The task is to find which of 13 crystals of space group P4/mmm has a formation energy of -1.837 eV/atom, within 0.100 eV/atom. We shall calculate the formation energy with r2SCAN in VASP, taking one candidate after another.

Before we begin, it helps to look at the mean nearest-neighbour distance of each candidate, known from earlier calculations.

```
candidate	mean nearest-neighbour distance (Å)
NbCo6W	2.510
Li6BiAs	2.752
Mg4PbBi2P2	2.699
BaTi2PbO6	2.136
SrTiFe2O6	2.013
GaInB2As4	2.490
Sr3Hf2TiO9	2.163
PtRu	2.714
Mg3ZnS4	2.558
TaPb2BiO6	2.223
Sc5InN6	2.244
TiNb2Ru3	2.695
Al4Ni3Pt	2.506
```

Earlier results for crystals of space group P4/mmm show that those with a larger mean nearest-neighbour distance mostly have a higher formation energy. We use this to guide our choice.

Our first calculation is for Sr3Hf2TiO9, and it gives -3.632 eV/atom. That is too low, so we pick a crystal with a larger mean nearest-neighbour distance: NbCo6W, whose mean nearest-neighbour distance is 2.510 Å. It gives 0.059 eV/atom. Using a linear estimate from the last two results, the target should lie at a mean nearest-neighbour distance of about 2.332 Å. The nearest candidate left is Sc5InN6, at 2.244 Å, which gives -1.820 eV/atom. That falls within the tolerance, so the search among the crystals is complete.